The task is to find, among 9 crystals that contain aluminium, a crystal with a band gap of 1.209 eV within 0.100 eV. We calculate one candidate after another with LDA, using VASP. We already know the mean atomic mass of all candidates, as the following table shows.

```
candidate,structure,mean atomic mass (u)
Ti2Al10W3Mo,P4mm,63.31
LaMgAlO4,I4mm,36.31
Al2SeS,P3m1,41.25
KZr2AlO6,Amm2,34.45
Al4CuAg,I422,46.56
AlGa2P3,Imm2,43.23
MgAl2InSi2,Pmn2_1,41.54
Al3Mo,I4/mmm,44.22
ScAlInN3,C2/m,38.13
```

To choose the next candidate, I rely on earlier results for crystals that contain aluminium: those with a higher mean atomic mass mostly have a smaller band gap. We start with Al4CuAg, whose band gap comes out at 0.000 eV. With the result below the target, we turn to a lower mean atomic mass. The candidate ScAlInN3 has a mean atomic mass of 38.13 u and gives 2.104 eV. A straight line through the last two results places the target at a mean atomic mass of about 41.72 u. Of the remaining candidates, MgAl2InSi2 comes closest (41.54 u), and it gives 0.000 eV. Drawing a straight line through the last two points, we find the target at a mean atomic mass of roughly 39.58 u. We choose Al2SeS, whose mean atomic mass of 41.25 u lies closest, and obtain 1.166 eV. The result falls within the tolerance, so this is the crystal the search is after.